# Maximum zone-centre phonon frequency without LO shift across crystals of space group R3m: search for a target value

This search looks through 8 crystals of space group R3m for a maximum zone-centre phonon frequency without LO shift of 709.2 cm⁻¹, within 20.0 cm⁻¹. I ran HSE06 calculations in the unnamed code for one candidate after another. From earlier calculations I already have the volume per atom for every candidate, as shown in the following table.

| candidate | volume per atom (Å³) |
|---|---|
| CuGePS | 18.92 |
| ScZnAsSe | 25.98 |
| BaNiCu2 | 21.07 |
| BaNiIr2 | 22.28 |
| ZnTlAsSe | 27.03 |
| Ti7TaC4 | 13.26 |
| ZnSnAsP | 24.20 |
| SiC | 10.28 |

Among crystals of space group R3m, earlier results indicate that a larger volume per atom usually comes with a lower maximum zone-centre phonon frequency without LO shift. This tells me which candidate to try.

Starting candidate: ZnTlAsSe, result 218.1 cm⁻¹. To bring the value up, I picked Ti7TaC4, with a smaller volume per atom (13.26 Å³), and got 761.1 cm⁻¹. Since the value exceeds the target, I took CuGePS, whose volume per atom is larger at 18.92 Å³. The result was 426.0 cm⁻¹. I stopped after three runs without finding the crystal. Given the search rule and my results, its volume per atom should lie between 13.26 Å³ and 18.92 Å³, and every untried candidate falls outside that range. The best I reached was 761.1 cm⁻¹ for Ti7TaC4.